### Finding the strain along [1-100] under uniaxial stress that gives AlGaInSb3 (P3m1) a chosen uniaxial stress

The aim is to find the strain along [1-100] under uniaxial stress at which AlGaInSb3 (P3m1) has a uniaxial stress of 0.613 GPa, within 0.100 GPa. The runs use PBE in SIESTA. Calculations are available only at -2, -1, +1 and +2 %.

The search starts at −1 %. This gives −0.587 GPa.

So far the value was too low. The search moved to +2 % because more stretching needs more tensile stress. This run gave 1.219 GPa.

The last two runs define a straight line. It meets the target at about +1.0 %. The next run is at +1 %, the nearest setting. The result is 0.577 GPa.

The result lies within the tolerance. No further runs were needed.